Which strain along [0001] under uniaxial stress gives AlInO3 (P6_3/mmc) a volume per atom of 11.210 Å³, within 0.004 Å³? Runs with PET-OMat-S in UPET 0.3.1 settle it. Calculations are limited to the settings -1, -0.5, 0, +0.5 and +1 %.

We start at 0 % and obtain 11.243 Å³. The value so far is too high. Since stretching a crystal usually gives it more volume, the next setting is -1 %, which gives 11.202 Å³. With the target bracketed by -1 % and 0 %, the next setting is -0.5 %, which gives 11.223 Å³. Result: no suitable setting. The target 11.210 Å³ falls between the results of the adjacent settings -1 % and -0.5 %, both outside the tolerance. Best is -1 %, with 11.202 Å³, and a linear estimate gives about -0.81 %.